**A target Debye temperature among crystals of space group P6_3/mcm**

The search covers 8 crystals of space group P6_3/mcm and stops at one whose Debye temperature is 440.5 K, within 6.0 K. Calculations use MACE-MPA-0 in MACE 0.3.16, one candidate per run.

The table below collects the mean nearest-neighbour distance of all candidates, as obtained in earlier calculations.

```
candidate  mean nearest-neighbour distance (Å)
Zr3Ta2Si3                               2.7208
Ta3SnTe6                                2.8504
Sc5NiSb3                                2.8113
Lu2Si3O9                                1.7248
Zr5Bi3As                                2.9005
In2Si3O9                                1.7229
Sc5PtSb3                                2.8676
Zr3Mo2Si3                               2.6811
```

The choice of candidate follows a trend from earlier results for crystals of space group P6_3/mcm: where the mean nearest-neighbour distance is larger, the Debye temperature is mostly lower. First calculated is Zr3Ta2Si3. Its Debye temperature comes out as 407.4 K. The result lies below the target. Next is Zr3Mo2Si3, whose mean nearest-neighbour distance of 2.6811 Å is smaller, and the calculation gives 445.6 K. With this value inside the tolerance, the crystal is the one sought, and the workflow finishes after two runs.